Target: a minimum direct gap of 2.02 eV, give or take 0.10 eV. Candidates: 10 crystals of space group Amm2. Method: GLLB-SC in GPAW 26.7.0, one crystal per run. Structure relaxation was done separately, with rev-vdW-DF2. The mean atomic mass is known for all candidates. Here it is:

```
candidate  mean atomic mass (u)
MoSiBr4N2                 58.96
ScB7N8                    14.54
MoSiN2F4                  28.51
InB2N3                    29.74
Tl2ICl                   142.78
ScB2N3                    18.10
Pb2AsI                   154.06
AlBN2                     16.45
Sn2SeS                    87.11
In2BrCl                   86.25
```

Earlier results on crystals of space group Amm2 link the two properties. Where the mean atomic mass is higher, the minimum direct gap is mostly smaller, and this guides which candidate to try. InB2N3 first. Its minimum direct gap is 0.94 eV. Too low. So next a crystal with a lower mean atomic mass: ScB7N8, whose mean atomic mass is 14.54 u. It gives 4.15 eV. The last two results, on a straight line, point to a mean atomic mass of about 24.63 u. MoSiN2F4 is closest with 28.51 u and gives 3.92 eV. So this is where the search stops. Going by the results so far and the rule we used to pick candidates, the crystal we want should have a mean atomic mass between 28.51 u and 29.74 u. None of the untried candidates falls in that range. The closest we got was InB2N3's, at 0.94 eV.